Finding a given elastic constant C33 within crystals of four elements

The aim is to find, among 8 crystals of four elements, one with an elastic constant C33 of 136.7 GPa, within 10.0 GPa. Candidates are calculated one by one with PBE in VASP 6.6.1.

The table lists the mean nearest-neighbour distance for each candidate, taken from earlier calculations.

| candidate | mean nearest-neighbour distance (Å) |
|---|---|
| ScAgPBr (R3m) | 2.62 |
| LuScAl2O6 (P-3m1) | 1.93 |
| ZrNiRuSi2 (I-4m2) | 2.46 |
| TiTaCN (P4/mmm) | 2.19 |
| NaLaZr2O6 (P4/mmm) | 2.23 |
| Cd2HgSeS2 (P3m1) | 2.61 |
| Ga4SbAs2P (P-42m) | 2.48 |
| ZnCd4TeSe4 (R3m) | 2.64 |

The choice draws on earlier results for crystals of four elements: there, a larger mean nearest-neighbour distance usually comes with a lower elastic constant C33.

The first run, on Cd2HgSeS2, yields 81.9 GPa.

This is too low, so the next candidate has a smaller mean nearest-neighbour distance: ZrNiRuSi2, at 2.46 Å. It gives 315.3 GPa.

Since the result lies above the target, Ga4SbAs2P comes next, with a larger mean nearest-neighbour distance of 2.48 Å. Its value is 94.0 GPa.

After three runs, the search stops without a result. The results and the search rule place the wanted mean nearest-neighbour distance between 2.46 Å and 2.48 Å. None of the untried candidates lies in this interval. The nearest value came from Ga4SbAs2P: 94.0 GPa.